### Matching a required effective hole mass within a set of crystals of four elements

This record addresses the following question: which of 12 crystals of four elements has an effective hole mass of 0.351 mₑ, within 0.060 mₑ? The effective hole mass is calculated for one candidate at a time with SCAN in VASP 6.6.1. All calculations start from structures previously relaxed with LDA.

Each candidate's band gap has already been calculated. The values are given in the table below.

```
candidate           band gap (eV)
Cd3HgTe2Se2 (Pmm2)           0.35
RbPbI2Br (Pmmm)              2.22
AlGa2InS6 (R3)               1.59
AlGaSbAs (P3m1)              0.67
Zr2GeSnO8 (Immm)             2.49
La2AlGaS6 (C2/m)             1.06
Hf2AgIrSn2 (R3m)             0.95
Cs2InBiF6 (Fm-3m)            1.76
Hf2GeSnO8 (Pm)               3.40
Cs2AgBiF6 (Fm-3m)            2.88
Cs2RbBiF6 (Fm-3m)            5.16
ScGaIn4N6 (P3m1)             0.69
```

Among crystals of four elements, a larger band gap has mostly gone with a larger effective hole mass in earlier results, and the search uses this as a guide. The search starts with Cs2AgBiF6, which gives 0.758 mₑ. As the result exceeds the target, the next candidate should have a smaller band gap. RbPbI2Br, with 2.22 eV, yields 0.354 mₑ. The search therefore ends with this crystal, having required two runs in total.